Dependence of the uniaxial stress of GaInSb2 (R3m) on strain along [11-20] under uniaxial stress

This section determines the strain along [11-20] under uniaxial stress at which the uniaxial stress of GaInSb2 (R3m) reaches -1.1 GPa, within 0.1 GPa. The question is answered by calculations with PET-OMat-S in UPET 0.3.1. Calculations can be performed only at the following settings: -2, -1, +1 and +2 %.

An initial calculation at +1 % yields 0.5 GPa.

It is known that more stretching needs more tensile stress. As the value at this stage is too high, the search proceeds to -1 %, which gives -0.6 GPa.

The last two runs, joined by a straight line, indicate the target at roughly -1.9 %. The closest setting that can be used is -2 %, where the result is -1.1 GPa.

This agrees with the target within the tolerance, so no further calculation is required.

For reference, the runs are tabulated below in the order of their execution.

| strain (%) | uniaxial stress (GPa) |
|---|---|
| 1 | 0.5 |
| -1 | -0.6 |
| -2 | -1.1 |